The aim is to find, among 9 crystals of space group Pmn2_1, a crystal whose formation energy is -0.6002 eV/atom to within 0.0100 eV/atom. The formation energy was computed with WC in GPAW, one candidate at a time. The following table gives the known mean atomic mass of each candidate.

| candidate | mean atomic mass (u) |
|---|---|
| RuTeSe | 102.55 |
| FeTeSe | 87.47 |
| Cd2SeS | 83.96 |
| CdPbTe2 | 143.70 |
| CdPbS2 | 95.93 |
| Cd2TeS | 96.12 |
| MgZnO2 | 30.42 |
| CdPbSe2 | 119.39 |
| OsTeSe | 132.27 |

Earlier results for crystals of space group Pmn2_1 show that those with a higher mean atomic mass mostly have a higher formation energy. We use this to guide the choice of candidates. We started with Cd2TeS, which gives -0.4822 eV/atom. The value lies above the target. A crystal with a lower mean atomic mass is therefore next: FeTeSe, whose mean atomic mass is 87.47 u. It gives -0.3503 eV/atom. With FeTeSe, the result went the wrong way, which means the mean atomic mass is not all that counts. We nevertheless continue the search. Since the result is too high, we moved to a lower mean atomic mass and calculated Cd2SeS (83.96 u), obtaining -0.5945 eV/atom. That matches the target of -0.6002 eV/atom, so this is the crystal sought, found after three runs.